# Biaxial strain in the (001) plane as a handle on the band gap of NaLiSe (half-Heusler)

What we want is the biaxial strain in the (001) plane at which NaLiSe (half-Heusler) has a band gap of 4.09 eV, give or take 0.01 eV. To find it, we run G0W0@PBE calculations in VASP. Before any of these calculations, the crystal structures had been relaxed with PBE, which is another method. The runs available to us cover -2.25, -1.5, -0.75 and 0 %, and nothing in between.

At -1.5 %, the first calculation comes out at 4.14 eV. Higher than we want. A single run can't show the direction, so we take -0.75 % next and get 4.11 eV. A straight line through the last two runs hits the target at about -0.25 %. The nearest available setting is 0 %, and there we get 4.09 eV. So we are within the tolerance of the target and can stop here.